This memo tracks a search: for CaF2 (fluorite), what biaxial strain in the (001) plane brings the band gap to 9.163 eV within 0.020 eV? Each run uses HSE06@PBE in GPAW. Structural relaxation was done separately and earlier, with PBEsol. Keep in mind that the calculations can only be done at -2.4, -1.2, 0, +1.2 and +2.4 %.

At 0 %, the first result is 9.512 eV. That is too high, and one run does not show which way to move, so the second run goes at +2.4 %. It gives 9.158 eV. That result is within the tolerance, which wraps up the search after two runs.